The search covers 11 crystals that contain hafnium, looking for a band gap of 3.499 eV within 0.200 eV, and each candidate is calculated individually with r2SCAN+D3(BJ)-ATM in the unnamed code. Before these calculations, all structures had been relaxed with PBE. The table below gives the mean atomic mass of each candidate, which is already available.

```json
[
  {"candidate": "HfTi3O8", "structure": "P-4m2", "mean atomic mass (u)": 37.51},
  {"candidate": "Hf3RuN2", "structure": "Cc", "mean atomic mass (u)": 110.76},
  {"candidate": "Rb2HfCl6", "structure": "Fm-3m", "mean atomic mass (u)": 62.46},
  {"candidate": "Hf3TiN2", "structure": "Cc", "mean atomic mass (u)": 101.89},
  {"candidate": "Rb2HfI5Cl", "structure": "I4mm", "mean atomic mass (u)": 113.26},
  {"candidate": "ZrHfTi2O8", "structure": "P-4m2", "mean atomic mass (u)": 41.12},
  {"candidate": "Zr3HfO8", "structure": "P-4m2", "mean atomic mass (u)": 48.35},
  {"candidate": "Rb2HfI3Cl3", "structure": "Fmm2", "mean atomic mass (u)": 92.94},
  {"candidate": "Hf3MoN2", "structure": "Cc", "mean atomic mass (u)": 109.91},
  {"candidate": "ZrHf2N4", "structure": "Pm", "mean atomic mass (u)": 72.03},
  {"candidate": "ZrHf3N2", "structure": "Cc", "mean atomic mass (u)": 109.12}
]
```

For crystals that contain hafnium, earlier results show that the band gap is mostly smaller where the mean atomic mass is higher, so the search follows that trend. The search begins with Hf3MoN2, for which the band gap is 0.000 eV. Being too low, this calls for a candidate with a mean atomic mass that is lower. Zr3HfO8, at 48.35 u, gives 4.659 eV. A straight line through the last two results puts the target at a mean atomic mass of about 63.68 u. Of the remaining candidates, Rb2HfCl6 comes closest at 62.46 u, and it gives 4.626 eV. Being too high, this calls for a candidate with a mean atomic mass that is higher. ZrHf2N4, at 72.03 u, gives 2.571 eV. Unfortunately this one ends without a hit. Every result so far, read together with the rule that steered the search, points to a mean atomic mass between 62.46 u and 72.03 u, and none of the candidates we haven't tried yet lies in that range. For the record, ZrHf2N4 came closest to 3.499 eV with 2.571 eV.